The target is a lattice parameter a of 3.0622 Å for TaAsCl (R3m), with a tolerance of 0.0009 Å. The pressure is varied, and each setting is calculated with PBE+D3(BJ) in VASP. Only the values 0, 0.5, 1 and 2 GPa can be sampled in the calculations.

The starting point is 0.5 GPa. It gives 3.0756 Å. The value so far is too high. We know that pressure usually shortens the lattice parameters. The next run therefore used 2 GPa. It gave 3.0620 Å. This value is close enough to the target. The search is complete after two runs. The runs, interpolated, place an exact 3.0622 Å at about 1.978 GPa.